Lattice parameter a of LiAgO (I4/mmm) as a function of share of O replaced by S

This search finds the share of O replaced by S that brings the lattice parameter a of LiAgO (I4/mmm) to 10.48 Å, with a tolerance of 0.08 Å. All runs were done with SevenNet-0 in SevenNet. For this question, the choice is limited to 0, 25, 75 and 100 %, since those are the only settings at which runs are possible.

Run 1 is at 100 % and yields 10.90 Å. Starting from an extreme setting, the first result was too high. Settings on that side are exhausted by definition, so we move inward to 75 %. The result there is 10.51 Å. That meets the target within the tolerance, which ends the search after two runs.